Looking through crystals of space group Cmcm for the right net spin moment per atom

Among 9 crystals of space group Cmcm, I looked for one with a net spin moment per atom of 0.99 μB, within 0.02 μB, calculating one at a time with PBE in SIESTA. Here is the volume per atom for each candidate, taken from earlier calculations:

| candidate | volume per atom (Å³) |
|---|---|
| CaCoSO | 15.6 |
| CdIrO3 | 11.6 |
| VPO4 | 11.0 |
| CrNiO4 | 11.7 |
| NaCrF3 | 12.7 |
| NaFeF3 | 12.2 |
| NaVNiO4 | 11.8 |
| KLaCrO4 | 13.3 |
| CaFeSO | 16.2 |

For crystals of space group Cmcm, previous results suggest that the volume per atom and the net spin moment per atom mostly rise together. Candidates with a larger volume per atom should therefore have a larger net spin moment per atom, and I chose on that basis. I started with VPO4, which gave 0.33 μB. Since the result was too low, I moved to a crystal with a larger volume per atom, CaFeSO (16.2 Å³), and got 1.00 μB. This one fits, and the search ended after two runs.